I ask at which share of S replaced by Se the density of HgS (zinc blende) reaches 7.437 g/cm³, within 0.020 g/cm³, and answer it with WC calculations in SIESTA. For this question I am restricted to runs at 0, 25, 50, 75 and 100 %.

At 75 % the result is 7.713 g/cm³. That is too high, and one run does not show which way to go, so I make a second run at 50 %. It gives 7.633 g/cm³. That moved toward the target without reaching it. I continue in the same direction to 0 % and get 7.428 g/cm³. The result falls inside the tolerance, and I stop the search at this point.

For reference, here are all the runs described so far, in the order they were made.

<table>
<tr><th>share replaced (%)</th><th>density (g/cm³)</th></tr>
<tr><td>75</td><td>7.713</td></tr>
<tr><td>50</td><td>7.633</td></tr>
<tr><td>0</td><td>7.428</td></tr>
</table>